# Maximum zone-centre phonon frequency without LO shift as the selection criterion among crystals of space group Pnma

This search looked for a maximum zone-centre phonon frequency without LO shift of 431.93 cm⁻¹, within 6.00 cm⁻¹, among 10 crystals of space group Pnma. The maximum zone-centre phonon frequency without LO shift was computed candidate by candidate with PBEsol in VASP 6.6.1.

Values of bulk modulus for all candidates were available from earlier calculations and are tabulated below.

| candidate | bulk modulus (GPa) |
|---|---|
| PbBr2 | 22.7 |
| ZrPdSi | 176.7 |
| TlAgS | 31.0 |
| NbPdSi | 214.2 |
| PdSi | 172.0 |
| AuAsS | 69.4 |
| NiSi | 184.3 |
| TaPtSi | 243.9 |
| AlPt | 161.8 |
| NbPtSi | 235.7 |

Earlier results for crystals of space group Pnma showed that those with a higher bulk modulus mostly had a higher maximum zone-centre phonon frequency without LO shift. This trend guided the choice of candidates.

1. Candidate 1, NbPdSi, gave a maximum zone-centre phonon frequency without LO shift of 397.23 cm⁻¹.
2. Since the value fell short of the target, TaPtSi was chosen for its higher bulk modulus of 243.9 GPa. Its result was 433.58 cm⁻¹.

This was the crystal sought, and the search for 431.93 cm⁻¹ ended after two runs.